### Finding the biaxial strain in the (0001) plane at which Sr2CaO3 (P-3m1) has the desired maximum zone-centre phonon frequency without LO shift

For Sr2CaO3 (P-3m1), the biaxial strain in the (0001) plane is sought at which the maximum zone-centre phonon frequency without LO shift equals 526.6 cm⁻¹ to within 2.0 cm⁻¹. The calculations use rigid-ion Morse in LAMMPS. The runs are restricted to the settings -2.4, -1.2, 0, +1.2 and +2.4 %. Intermediate values cannot be computed.

The initial run at +2.4 % gives a value of 486.5 cm⁻¹.

The first value, obtained at the extreme setting, falls short of the target. Only one side is left open, and the next run, with +1.2 %, gives 496.0 cm⁻¹.

By a linear estimate from the last two runs, the target lies near -2.7 %. The closest available setting, -2.4 %, gives 526.7 cm⁻¹.

The result lies within the tolerance of the target value, so the search is complete after three runs.